### The maximum zone-centre phonon frequency without LO shift of crystals that contain platinum and the search for a target value

I wanted to find out which of 11 crystals that contain platinum had a maximum zone-centre phonon frequency without LO shift of 711.0 cm⁻¹, within 9.0 cm⁻¹. The candidates were calculated one at a time with PBEsol in the unnamed plane-wave code. Earlier calculations had given the mean nearest-neighbour distance for each candidate, as shown in the following table.

| candidate | structure | mean nearest-neighbour distance (Å) |
|---|---|---|
| InPt7 | Fm-3m | 2.7960 |
| CoPtO2 | R-3m | 1.9125 |
| Fe3Pt | P4/mmm | 2.4830 |
| HfPtSi2 | Pmn2_1 | 2.5721 |
| PtWSi | Pnma | 2.3808 |
| PdPtCl4 | Pc | 2.2902 |
| Ti2AlPt | I4/mmm | 2.7100 |
| Zn2NiPt | Pmmm | 2.5503 |
| V2Zn5Pt | C222 | 2.6159 |
| Al6Ni2CuPt | P3m1 | 2.4188 |
| ZrAu7Pt | Imm2 | 2.7994 |

Among crystals that contain platinum, a larger mean nearest-neighbour distance had mostly come with a lower maximum zone-centre phonon frequency without LO shift in earlier results, so this trend was followed when picking candidates. The first candidate was Ti2AlPt, with a calculated maximum zone-centre phonon frequency without LO shift of 351.8 cm⁻¹. To bring the value up, a candidate with a smaller mean nearest-neighbour distance was needed. The choice was CoPtO2, at 1.9125 Å, and its result was 709.2 cm⁻¹. This crystal was therefore the one sought, found after two runs.